## A target volume per atom among crystals that contain titanium

We search among 11 crystals that contain titanium for one with a volume per atom of 23.80 Å³ within 0.30 Å³, computing one candidate at a time with MACE-MPA-0 in MACE.

We start from the mean atomic mass, which is known for all candidates:

| candidate | structure | mean atomic mass (u) |
|---|---|---|
| Ba2TiPbO6 | Amm2 | 63 |
| Sr2CaTi2O7 | I4mm | 35 |
| ZrHfTi2O8 | Amm2 | 41 |
| Y2ScTiO6 | I4/m | 37 |
| TiB | rock salt | 29 |
| TiCdSeO2 | P4/mmm | 54 |
| TiVSi4 | F222 | 35 |
| ZrTi4N5 | I4/m | 35 |
| TiTaO4 | P-4m2 | 49 |
| TiAs | P6_3/mmc | 61 |
| Zr3TiSe8 | P-43m | 79 |

Earlier results indicate that, among crystals that contain titanium, the volume per atom is mostly larger when the mean atomic mass is higher. We let this guide the search.

We begin with TiCdSeO2 and find 15.98 Å³. This is too low, so we take a crystal with a higher mean atomic mass next: Zr3TiSe8, whose mean atomic mass is 79 u. It gives 23.83 Å³. With its value inside the tolerance around the target of 23.80 Å³, this crystal completes the search after two runs.